For V3Ga3N8 (Pm), the strain along [001] under uniaxial stress giving a volume per atom of 12.448 Å³ within 0.010 Å³ is sought through PBEsol calculations in VASP. We considered exclusively the values -1.5, 0, +1.5 and +3 %.

The first run, at +3 %, gives 12.582 Å³. The value so far is too high. Since stretching a crystal usually gives it more volume, the next run uses +1.5 % and gives 12.526 Å³. Following a straight line through the latest pair of runs points to roughly −0.6 %. The calculation at 0 % returns 12.450 Å³. Since this matches the target of 12.448 Å³ within the tolerance, no further runs are needed.